Goal: which of 8 films with (101) faces has a work function of 3.894 eV, within 0.030 eV? Work function calculated one candidate at a time, with r2SCAN in VASP 6.6.1. Each candidate already has a calculated mean nearest-neighbour distance. The values are below.

| candidate | crystal structure | film | mean nearest-neighbour distance (Å) |
|---|---|---|---|
| TiNiSi4(101) | P4/mmm | 6.3 Å | 2.3532 |
| BaRh2As2(101) | I4/mmm | 7.7 Å | 2.5722 |
| BaCu2As2(101) | I4/mmm | 11.8 Å | 2.5734 |
| TlNi2S2(101) | I4/mmm | 3.6 Å | 2.3241 |
| Al3Ru2(101) | I4/mmm | 12.0 Å | 2.5086 |
| Zr2Ni(101) | I4/mcm | 10.0 Å | 2.6252 |
| Al2Cu(101) | I4/mcm | 3.8 Å | 2.4549 |
| TiSb2(101) | I4/mcm | 8.7 Å | 2.7923 |

Among films with (101) faces, earlier results link a larger mean nearest-neighbour distance to a smaller work function in most cases. The choice follows this. Zr2Ni(101) first. Result: 3.513 eV. Under target, so smaller mean nearest-neighbour distance next. Candidate Al3Ru2(101), mean nearest-neighbour distance 2.5086 Å. Result: 3.906 eV. So this crystal meets the target of 3.894 eV. Search finished after two runs.